Searching crystals of space group R3m that contain bromine for a chosen lattice parameter a

Among 11 crystals of space group R3m that contain bromine, we look for one with a lattice parameter a of 3.831 Å, within 0.030 Å. The lattice parameter a is calculated with rev-vdW-DF2 using VASP, for one candidate after another.

Each candidate's mean atomic mass is known in advance. The values are as follows.

\begin{tabular}{lr}
\hline
candidate & mean atomic mass (u) \\
\hline
Ga2BiBr & 107 \\
Ga2AsBr & 74 \\
Mn2BiBr & 100 \\
GeSnI2Br2 & 101 \\
SnPbI2Br2 & 123 \\
PbIBr & 138 \\
ZnFePBr & 58 \\
MnZnPBr & 58 \\
FeIBr & 88 \\
Mn2AsBr & 66 \\
NaAlBrN & 36 \\
\hline
\end{tabular}

The choice is guided by earlier results for crystals of space group R3m that contain bromine. In these, a higher mean atomic mass mostly comes with a larger lattice parameter a. Our first choice is ZnFePBr, and its lattice parameter a turns out to be 3.548 Å. That is too low, so the next candidate should have a higher mean atomic mass: FeIBr, at 88 u. It gives 3.827 Å. Since the result lies within the tolerance of the target, this is the crystal we were searching for.